Which of 8 crystals that contain cadmium has an effective hole mass of 0.230 mₑ, within 0.009 mₑ? We calculate the effective hole mass with LDA in GPAW, one candidate at a time. Earlier calculations give the minimum direct gap of each candidate, as the following table lists.

| candidate | structure | minimum direct gap (eV) |
|---|---|---|
| Zn3CdO4 | Cm | 0.309 |
| MgZnCd2Te4 | P3m1 | 0.990 |
| ZnCd3Te2Se2 | Cmm2 | 0.420 |
| MgCd2Te2S | I-4m2 | 1.071 |
| Y2CdSe4 | spinel | 0.385 |
| ZnCdW2O8 | P2 | 2.867 |
| BeCdSeS | P3m1 | 1.817 |
| CdZnS2 | P-4m2 | 1.360 |

To choose among the candidates, the search uses what earlier results show for crystals that contain cadmium, namely that a larger minimum direct gap mostly comes with a larger effective hole mass. The search starts with ZnCdW2O8, whose effective hole mass comes out as 1.023 mₑ. Since the value is too high, we choose ZnCd3Te2Se2, with a smaller minimum direct gap of 0.420 eV. The calculation gives 0.124 mₑ. From a straight line through the last two results, the target corresponds to a minimum direct gap of about 0.709 eV. Of the crystals left, MgZnCd2Te4 (0.990 eV) fits best and returns 0.224 mₑ. The crystal thus fulfils the condition, and the search ends after three runs.